# The band gap across crystals of three elements: finding a match

In this exercise we look among 14 crystals of three elements for one with a band gap of 1.793 eV, within 0.100 eV. The band gap is calculated for one candidate at a time with WC in SIESTA 5.4.2.

Before starting, we gather the mean nearest-neighbour distance of each candidate from earlier calculations in the following table.

```
candidate  structure  mean nearest-neighbour distance (Å)
AlIn5N6         P31m                                 2.06
ZnSnN2        Pna2_1                                 2.05
CsLi3S2        P-3m1                                 2.50
Ba3PdO4       I4/mmm                                 2.29
ZrSi3O8          R3m                                 1.65
MgHgTe2         P3m1                                 2.82
Ni6SbTe2        I4mm                                 2.56
Ge3N2O3       Cmc2_1                                 1.89
NbPO5           C2/c                                 1.66
LaInCu2      Heusler                                 2.93
AlInSe3          R-3                                 2.59
MgGaAu2     P6_3/mmc                                 2.71
Ta2Cd2O7       Fd-3m                                 2.04
RbGaTe2     P6_3/mmc                                 3.06
```

We can guide the search with a trend seen in earlier results for crystals of three elements: where the mean nearest-neighbour distance is larger, the band gap is mostly smaller.

Our first choice is ZnSnN2. Its band gap is 0.221 eV.

Since we are below the target, the next candidate should have a smaller mean nearest-neighbour distance. We choose ZrSi3O8, whose mean nearest-neighbour distance is 1.65 Å, and get 4.896 eV.

A straight line through the last two results puts the target at a mean nearest-neighbour distance of about 1.92 Å. Nearest remaining: Ge3N2O3 (1.89 Å), which gives 0.838 eV.

A straight line through the last two results puts the target at a mean nearest-neighbour distance of about 1.83 Å. Of the candidates left, NbPO5 is closest, at 1.66 Å. It gives 2.829 eV.

At this point the search comes to an end without finding the crystal it was meant to find. What we have learned so far, together with the guiding rule, narrows the expected mean nearest-neighbour distance to the range from 1.66 Å to 1.89 Å, but no candidate left untried has a value in that range. Of all the crystals computed, Ge3N2O3 came closest, with 0.838 eV.